The aim was a gap between filled and empty levels of 2.166 eV for LiNbO2 (P6_3/mmc), with a tolerance of 0.050 eV, reached by varying the share of O replaced by Se. All runs were done in the unnamed code at the DD-r2SCANH+SOC level. Structural relaxation had been done beforehand with HSE06. Runs were available for 0, 2.78, 6.25 and 25 %, and only for these.

The run at 0 % came first and yielded 2.494 eV. Next came 6.25 %, which gave 2.156 eV. It was chosen because the first run, made at an extreme setting, had given a value that was too high, leaving settings on one side only. Since this met the target within the tolerance, the search was complete after two runs. Exactly 2.166 eV corresponded to about 6.07 %, by interpolation between the runs.